### Finding the pressure that gives CoNi2RuSi8 (R-3m) a chosen mean nearest-neighbour distance

For CoNi2RuSi8 (R-3m), we look for the pressure at which the mean nearest-neighbour distance equals 2.3072 Å within 0.0020 Å. Each run uses r2SCAN in the unnamed code. The setting must come from the list 0, 3, 6, 9 and 12 GPa, as these are the only values at which a run is possible.

The search opens with a run at 0 GPa. It yields 2.3215 Å. The value so far is too high. Since pressure usually brings the atoms closer together, the next run moves to 6 GPa, which gives 2.2965 Å. A linear estimate from the last two runs places the target near 3.4 GPa. We run at 3 GPa, the closest available setting, and obtain 2.3084 Å. This lies within the tolerance, and the search ends after three runs.

The table that follows records each of these runs, arranged in the order in which they took place.

| pressure (GPa) | mean nearest-neighbour distance (Å) |
|---|---|
| 0 | 2.3215 |
| 6 | 2.2965 |
| 3 | 2.3084 |